The question here is at which thickness of a film with (110) faces the surface energy of MgCdO2 (P4/mmm) reaches 0.528 J/m², within 0.004 J/m². Calculations with PBE in VASP are used to answer it. Calculations are available only at the following settings: 4.6, 6.9, 9.2 and 11.5 Å.

The search opens with a run at 11.5 Å, which gives 0.447 J/m². The opening run was placed at the edge of the range of settings. Its result fell short of the target, which leaves only the settings on one side to explore. Moving to 9.2 Å gives 0.453 J/m². Continuing in the same direction to 6.9 Å gives 0.476 J/m², as the previous step had not gone far enough. We are closer but not there yet, so the next run goes further, to 4.6 Å. It yields 0.530 J/m². This is within the tolerance, so the search ends here after four runs.